**Selecting from films that contain indium for a required surface energy**

The aim is to find which of 8 films that contain indium has a surface energy of 0.712 J/m² to within 0.020 J/m². Candidates are taken one at a time and calculated with PET-MAD-S 1.6 in UPET 0.3.1. For each candidate, the mean nearest-neighbour distance from earlier calculations is listed here.

```
candidate,crystal structure,film,mean nearest-neighbour distance (Å)
InSb(10-10),wurtzite,15.9 Å,2.81
InP(110),zinc blende,16.6 Å,2.54
Ca2In(010),Pnma,5.3 Å,3.28
Ga4InP5(010),Cm,5.8 Å,2.35
InCuO2(11-20),R-3m,6.6 Å,1.90
TiNbInC(11-20),P-6m2,6.3 Å,2.29
InAu3(100),Pmmn,4.7 Å,2.93
AlInPt(110),half-Heusler,8.8 Å,2.57
```

In films that contain indium, as earlier results show, the surface energy mostly decreases as the mean nearest-neighbour distance becomes larger. This served as our guide in the search.

The first candidate is InCuO2(11-20), and its surface energy comes out as 1.051 J/m². The result is above the target. We therefore pick Ga4InP5(010), whose mean nearest-neighbour distance is larger at 2.35 Å, and obtain 0.881 J/m². The next candidate is chosen with a straight line through the last two results, which meets the target at a mean nearest-neighbour distance of about 2.80 Å. This is closest to InSb(10-10) (2.81 Å), which gives 0.398 J/m². A linear estimate from the last two results gives a mean nearest-neighbour distance of about 2.51 Å. The closest remaining candidate is InP(110), at 2.54 Å. It gives 0.719 J/m². This crystal therefore meets the requirement, which completes the search after four runs.